# Tuning the biaxial strain in the (010) plane to reach a chosen strain normal to the plane in Al4Sb3As (Cm)

Take Al4Sb3As (Cm). We change its biaxial strain in the (010) plane until the strain normal to the plane is 0.66 %, within 0.10 %. The calculations are PBE, done in SIESTA. There are runs at -1.5, -0.75, +0.75 and +1.5 %. Those are the only settings we can use.

The first run is at -0.75 %. It gives 0.46 %.

The value came out too low. What we know is that a crystal that is stretched in a plane usually gets thinner across it. So -1.5 % is the sensible next step. It gives 0.95 %.

The search ends without a match. The results for -1.5 % and -0.75 % lie on either side of 0.66 %. These settings are neighbours, and neither is within the tolerance. -0.75 % is closest, with 0.46 %. Between them, a straight line crosses the target at about -1.06 %.